The aim is to find the number of layers at which BN (R3m) has a minimum direct gap of 5.014 eV, to within 0.030 eV. Each trial setting is calculated with MS2 using GPAW 26.7.0. All calculations start from structures previously relaxed with rev-vdW-DF2. Runs are available at 1, 2, 3 and 5 layers and at no other settings.

We begin at 5 layers and obtain 4.631 eV.

With the starting setting at the edge of what is available and its result below the target, the search can only proceed in one direction. It moves to 2 layers, where the calculation returns 5.032 eV. This is within the tolerance, so the search is complete.